To find the strain along [0001] under uniaxial stress at which W4Se5S3 (P3m1) attains a band gap of 0.893 eV, within 0.005 eV, we performed a series of rev-vdW-DF2 calculations with VASP. Since runs are possible only at 0, +0.75, +1.5 and +2.25 %, the answer is restricted to these values.

An initial calculation at +1.5 % yields 0.859 eV. As this falls short of the target and the direction of the dependence was not yet known, we made a second run at 0 % and obtained 0.790 eV.

Drawing a straight line through the last two points suggests that the target is reached at roughly +2.24 %. At the nearest available setting, +2.25 %, the calculation yields 0.892 eV. The result is thus within the tolerance, and the search concluded after three runs in total.